# Thickness of a film with (11-20) faces required for a given electron affinity in Zn3HgS4 (P3m1)

The thickness of a film with (11-20) faces giving an electron affinity of 3.61 eV ± 0.02 eV for Zn3HgS4 (P3m1) is sought. Runs are made with PBE+D3(BJ) in CP2K 2026.2. Prior to these calculations, all structures had been relaxed with PBEsol. Calculations can be carried out at 3.9, 5.8, 7.7 and 9.6 Å and at no other settings.

The search begins at 5.8 Å, which gives 3.87 eV. This is too high. The direction is not known from one run, so a second run is made at 9.6 Å. It gives 4.07 eV. Wrong direction. A run on the other side, at 3.9 Å, gives 3.61 eV. The value is within the tolerance, and the search was stopped here, after three runs.